### Searching crystals of the Cu3Au type for a chosen elastic constant C44

The aim is to find, among 15 crystals of the Cu3Au type, a crystal with an elastic constant C44 of 137 GPa, allowing 4 GPa. Calculations with rev-vdW-DF2 in CP2K are done for one candidate after another.

For each candidate, the table below lists the volume per atom obtained in earlier calculations.

<table>
<tr><th>candidate</th><th>volume per atom (Å³)</th></tr>
<tr><td>LaIn3</td><td>27.347</td></tr>
<tr><td>LaPb3</td><td>31.340</td></tr>
<tr><td>YPd3</td><td>17.284</td></tr>
<tr><td>LuMg3</td><td>24.353</td></tr>
<tr><td>LaPd3</td><td>18.855</td></tr>
<tr><td>LuIn3</td><td>24.011</td></tr>
<tr><td>Ag3Pt</td><td>16.966</td></tr>
<tr><td>Pd3Pb</td><td>17.405</td></tr>
<tr><td>TaPd3</td><td>15.402</td></tr>
<tr><td>InIr3</td><td>15.685</td></tr>
<tr><td>Cu3Pt</td><td>12.942</td></tr>
<tr><td>Al3Rh</td><td>14.499</td></tr>
<tr><td>GaIr3</td><td>14.428</td></tr>
<tr><td>LuGa3</td><td>18.339</td></tr>
<tr><td>LuAl3</td><td>18.158</td></tr>
</table>

Within crystals of the Cu3Au type, earlier results link a larger volume per atom to a lower elastic constant C44 in most cases, which offers a guide for the search. For LaPb3, the first candidate, the calculated elastic constant C44 is 25 GPa. That falls short of the target, which points to a smaller volume per atom. The next candidate is GaIr3 (14.428 Å³), and it yields 134 GPa. This meets the target: GaIr3 has a value of 134 GPa, and the search is complete after two runs.